The density of CuO (P4_2/mmc) as a function of the pressure

Using PBE in VASP 6.6.1, we seek the pressure for which the density of CuO (P4_2/mmc) comes to 6.18 g/cm³, allowing a tolerance of 0.02 g/cm³. Runs were possible at 0, 2, 4, 6 and 8 GPa and at no other settings, which limits the question to these points.

A first calculation at 0 GPa gives 5.87 g/cm³. The value so far was too low. Because pressure raises the density, the next run used 2 GPa, which gave 5.96 g/cm³. Drawing a straight line through the last two results places the target near 6.9 GPa. The run at 6 GPa, the nearest possible setting, gives 6.12 g/cm³. The straight line through the two latest points crosses the target at about 7.5 GPa, and the nearest available setting, 8 GPa, yields 6.19 g/cm³. That is close enough to the target of 6.18 g/cm³, and the search is complete after four runs.